**Matching a chosen bulk modulus within crystals of three elements**

This search goes through 14 crystals of three elements one at a time, calculating the bulk modulus with SevenNet-0 in SevenNet, until one reaches 255 GPa within 9 GPa.

Values of volume per atom already calculated for the candidates:

```
candidate             volume per atom (Å³)
ZrVN2 (P-6m2)                       10.469
KInPt (half-Heusler)                27.909
PrLuSn6 (P4/mmm)                    26.688
NbHN (Pmn2_1)                        9.584
Nb4AsP3 (C2)                        16.696
Li3Ag3Sn2 (Pmm2)                    18.467
ZnGeAs2 (I-42d)                     23.545
Ta3AgW4 (Pm)                        16.950
Si2N2O (Cmc2_1)                     12.177
TiNbC2 (P4/mmm)                     10.883
TiMnO3 (R-3)                        11.249
FeCoNi2 (Pmmm)                      10.987
Hf2CN (P4/mmm)                      12.099
HfNbCl6 (Fm-3m)                     30.224
```

Earlier results for crystals of three elements show that those with a larger volume per atom mostly have a lower bulk modulus, which guides the choice here.

First up is ZrVN2, which gives 271 GPa.

Too high. Moving to a larger volume per atom, we try Hf2CN (12.099 Å³), which gives 256 GPa.

This crystal meets the target of 255 GPa, so no further candidates need checking.